Calculations with PBEsol in VASP 6.6.1 are used to find the pressure at which the volume per atom of SrZrAl2O6 (P4/mmm) is 9.86 Å³, within 0.02 Å³. Calculations can be carried out only at 0, 3, 6 and 9 GPa.

The initial run is made at 0 GPa and yields 9.99 Å³.

The current value is too high. It is known that pressure lowers the volume per atom. The search therefore moves to 6 GPa, which yields 9.72 Å³.

The straight line through the two most recent results meets the target at roughly 2.9 GPa. At 3 GPa, the nearest setting that can be used, the calculation gives 9.85 Å³.

With this result inside the tolerance, the search ends.

For reference, the runs described above are tabulated below in the sequence in which they were carried out.

| pressure (GPa) | volume per atom (Å³) |
|---|---|
| 0 | 9.99 |
| 6 | 9.72 |
| 3 | 9.85 |